Target lattice parameter c of RbIn2AgBr8 (P-1): search over pressure

The lattice parameter c of RbIn2AgBr8 (P-1) is to reach 7.331 Å, within 0.030 Å, by choice of the pressure. Runs use PBEsol in VASP 6.6.1. Runs are possible only at the following settings: 0, 1, 2 and 4 GPa.

At 4 GPa the result is 6.986 Å. So far the result is too low, and because pressure usually shortens the lattice parameters, the search moves to 2 GPa: 7.174 Å.

A linear estimate through the last two results gives about 0.3 GPa. Nearest available is 0 GPa: 7.613 Å. By a straight line through the last two runs, the target lies near 1.3 GPa. At 1 GPa, the nearest available setting, the result is 7.328 Å. This meets the target within the tolerance. The search ends after four runs.